Among 15 crystals of space group P6_3mc that contain oxygen, we look for one with a volume per atom of 12.52 Å³, within 0.60 Å³. Each candidate is calculated in turn with PBE+U in VASP. The mean atomic mass of each candidate is already known and listed below.

| candidate | mean atomic mass (u) |
|---|---|
| MnTl6O4 | 122 |
| CsCrTe2O6 | 54 |
| BaLaFe4O7 | 47 |
| Na3CoAg3O4 | 47 |
| Rb6MnO4 | 57 |
| Na3Li3MnO4 | 19 |
| Cs3K3MnO4 | 58 |
| Rb3K3NiO4 | 45 |
| KFeTe2O6 | 45 |
| Li2Ni3WO8 | 36 |
| Rb6FeO4 | 58 |
| RbCrSe2O6 | 39 |
| ScMn3CuO8 | 31 |
| MgV3HgO8 | 39 |
| CsCrSe2O6 | 44 |

For crystals of space group P6_3mc that contain oxygen, previous calculations show a trend: the mean atomic mass and the volume per atom mostly rise together. A higher mean atomic mass therefore suggests a larger volume per atom.

1. We begin with Na3CoAg3O4. Its volume per atom comes out as 14.33 Å³.
2. Too high. The next candidate should have a lower mean atomic mass, so we take MgV3HgO8 (39 u). Its result is 12.22 Å³.

This crystal is therefore the one sought, and the search ends after two runs.